The goal is a volume per atom of 10.7 Å³, within 0.1 Å³, for SiGe3O8 (P2/m). The setting to adjust is the share of Ge replaced by Sn, and each run uses MACE-MPA-0 in MACE. Runs can only be set up at the following settings: 0, 33.3, 66.7 and 100 %.

Starting at 100 %, the result is 11.4 Å³. Since the starting setting was an extreme one and its result came out too high, the search can only move in one direction. Trying 66.7 % gives 10.7 Å³. That is close enough to 10.7 Å³ to lie within the tolerance, so the search stops after two runs.